**Screening of crystals of space group P3m1 that contain carbon for a given formation energy**

Candidates are taken from 10 crystals of space group P3m1 that contain carbon and calculated one by one with MACE at the MACE-MPA-0 level, until one has a formation energy within 0.0300 eV/atom of −0.5979 eV/atom. For each candidate, the volume per atom from earlier calculations is listed below.

```
candidate   volume per atom (Å³)
NbSi3Ge2C2                 14.48
VWMoC                      13.25
Ti2Mo2CN3                  10.07
Ge3Sn7C2                   27.74
Si12SnC3                   17.13
ZrCdSeC                    23.21
Hf3V3C4                    13.20
TiAl2Mo3C2                 13.31
AlWMoC                     13.14
Ti3Ta3C4                   12.83
```

Among crystals of space group P3m1 that contain carbon, a larger volume per atom has mostly gone with a higher formation energy in earlier results, and the search uses this. First calculated: ZrCdSeC, with a formation energy of 0.1124 eV/atom. Since the value is above the target, VWMoC is chosen for its smaller volume per atom (13.25 Å³). Result: 0.1506 eV/atom. For VWMoC, the deviation from the target increased despite the trend in volume per atom. The rule of thumb does not hold in every case. Since the value is above the target, Ti2Mo2CN3 is chosen for its smaller volume per atom (10.07 Å³). Result: −0.7555 eV/atom. The result falls short of the target. The next choice, Ti3Ta3C4, has a larger volume per atom of 12.83 Å³ and gives −0.5955 eV/atom. This crystal fits the search, which ends after four runs.